We look for a heat capacity at 300 K of 21.63 J/(K·mol of atoms), within 0.30 J/(K·mol of atoms), among 13 crystals that contain vanadium. Each candidate is calculated in turn with PET-OMAD-S in UPET 0.3.1. Each candidate's mean atomic mass is known beforehand:

```
candidate  structure  mean atomic mass (u)
VWSi4         P4/mmm                  57.9
LuYV2O8        I-4m2                  41.1
V2In          I4/mmm                  72.2
TaV        CsCl type                 115.9
NbV        CsCl type                  71.9
Lu2VAsO8       I-4m2                  50.3
Ta3V           Fm-3m                 148.4
VMoC2          P-3m1                  42.7
TiV2B6          R-3m                  23.8
V2Sn          I4/mmm                  73.5
Zr2VB6          R-3m                  33.1
NbVIr6         Fm-3m                 162.1
VMo             Cmmm                  73.4
```

To choose among the candidates, we use what earlier results show for crystals that contain vanadium: a higher mean atomic mass mostly comes with a higher heat capacity at 300 K.

1. We start with LuYV2O8. Its heat capacity at 300 K comes out as 19.01 J/(K·mol of atoms).
2. That is below the target, so the next candidate has a higher mean atomic mass: V2Sn, at 73.5 u. It gives 23.53 J/(K·mol of atoms).
3. The linear estimate from the last two results is a mean atomic mass of about 59.9 u. The closest remaining candidate is VWSi4 (57.9 u). It gives 21.55 J/(K·mol of atoms).

The result is within the tolerance. This is the crystal we were searching for.